Which of 12 crystals that contain zinc has a formation energy of -1.0522 eV/atom, within 0.0600 eV/atom? The formation energy is calculated with r2SCAN in VASP for one candidate at a time. The table below lists the mean nearest-neighbour distance of each candidate, taken from calculations made earlier.

\begin{tabular}{lrr}
\hline
candidate & structure & mean nearest-neighbour distance (Å) \\
\hline
Zn2SnO3 & I4/mmm & 2.11 \\
ZnGaInTe4 & I-4 & 2.67 \\
Zn5TeSe3S & Imm2 & 2.45 \\
Zn3P2 & Ia-3 & 2.36 \\
ZnNiS4 & P2\_1/c & 2.17 \\
ZrZnCu2Se4 & Aem2 & 2.42 \\
Mg2ZnCuO4 & P4/mmm & 2.10 \\
Zn7Pt3 & Im-3m & 2.56 \\
ZnCuAgSnTe4 & Ama2 & 2.62 \\
ZnGa2GeO6 & P-6m2 & 1.88 \\
Zn2Cd3Se2S3 & Cm & 2.44 \\
ZnAlGaSe4 & I-4 & 2.41 \\
\hline
\end{tabular}

Earlier results for crystals that contain zinc show that those with a larger mean nearest-neighbour distance mostly have a higher formation energy. This relation guides the choice among the candidates. ZnGa2GeO6 is taken first, with a result of -1.6858 eV/atom. Too low a result calls for a larger mean nearest-neighbour distance. The choice falls on ZnNiS4, whose mean nearest-neighbour distance is 2.17 Å, and it gives -0.3981 eV/atom. A linear estimate from the last two results places the target near a mean nearest-neighbour distance of 2.02 Å. The closest remaining candidate is Mg2ZnCuO4, at 2.10 Å, which yields -2.0775 eV/atom. By a linear estimate, a mean nearest-neighbour distance of about 2.14 Å should meet the target. Among the remaining crystals, Zn2SnO3 lies nearest with 2.11 Å. Its result is -1.0842 eV/atom. This crystal is therefore the one sought, and the search ends.